**Finding the share of S replaced by Se that gives SnS2 (Fd-3m) a target density**

The question here is at which share of S replaced by Se the density of SnS2 (Fd-3m) reaches 4.4 g/cm³, within 0.1 g/cm³, and we answer it with PBEsol calculations in the unnamed plane-wave code. Only the settings 0, 25, 62.5, 87.5 and 100 % are available for runs, so the search is limited to these.

A first run at 100 % comes out at 5.8 g/cm³. Since the extreme setting we began with gave a value that was too high, the search could only proceed in one direction. Running 87.5 % next gave 5.6 g/cm³. The value changed the right way but fell short, so we push on to 62.5 %, which yields 5.3 g/cm³. Since the last run approached the target without reaching it, we move on to 25 % and obtain 4.8 g/cm³. The last step went the right way but not far enough, so the next run goes further, to 0 %. It gives 4.4 g/cm³. With that, the result sits within the tolerance of the target, and the search closes after five runs.